Suppose we want the volume per atom of SrMgVO4 (I4mm) to be 11.775 Å³, within 0.050 Å³. At which pressure does this happen? We find out through calculations with PBE, run in the unnamed plane-wave code. Only 0, 5, 10 and 15 GPa are available as settings for the runs, and any answer must be chosen from among them.

At 0 GPa, the starting point of the search, the result is 12.194 Å³. Since the result so far is too high and since pressure lowers the volume per atom, the sensible next step is 10 GPa. Running it gives 11.445 Å³. The last two runs define a straight line that crosses the target at around 5.6 GPa. At 5 GPa, the closest setting to that, the result is 11.786 Å³. With 11.786 Å³ at 5 GPa, we have reached the target of 11.775 Å³. The search took three runs.